## Finding the strain along [100] under uniaxial stress that gives Ti3VSi4 (Pmmm) a target volume per atom

We run UPET 0.3.1 with PET-OMat-S at several values of the strain along [100] under uniaxial stress until the volume per atom of Ti3VSi4 (Pmmm) lies within 0.01 Å³ of 14.20 Å³. We restrict the calculations to the settings -2.4, -1.2, 0, +1.2 and +2.4 %, since the setup admits no others.

At 0 %, the first calculation yields 14.24 Å³.

So far the value is too high. We know that stretching a crystal usually gives it more volume. The next run therefore uses -1.2 % and returns 14.20 Å³. This is close enough to the target of 14.20 Å³, and the protocol ends after two runs.